# Which of the crystals that contain phosphorus has the wanted band gap

Among 12 crystals that contain phosphorus, one with a band gap of 0.86 eV, within 0.07 eV, is sought. Calculations with MS2 in GPAW are run one candidate at a time.

For each candidate, earlier calculations provide the formation energy. These values are given in the table.

```
candidate    structure  formation energy (eV/atom)
Al2PN              R3m                      -0.749
Al2InAsP2         P3m1                      -0.523
AlSiP             P3m1                      -0.461
InP        zinc blende                      -0.246
GaB3Sb2P2         Cmm2                       0.156
AlIn3P4          P-43m                      -0.368
GaP          NiAs type                       0.036
Al2GaP3          I-4m2                      -0.651
Al2AsP             R3m                      -0.675
BP             WC type                       1.014
GaIn2BP4         P-4m2                      -0.074
Na2InCuP2        P-4m2                      -0.287
```

Earlier results for crystals that contain phosphorus show a trend. Those with a higher formation energy mostly have a smaller band gap. We use this to guide the choice.

First, Al2GaP3 is calculated. The result is 1.97 eV. The value exceeds the target. GaP, whose formation energy is higher at 0.036 eV/atom, is calculated next. It gives 0.00 eV. Joining the last two results by a straight line points to a formation energy near -0.264 eV/atom. InP is nearest among those left, with -0.246 eV/atom, and gives 1.03 eV. Since the value is too high, we move to a higher formation energy. The candidate is GaIn2BP4 (-0.074 eV/atom), which gives 0.88 eV. This crystal meets the target. The search took four runs.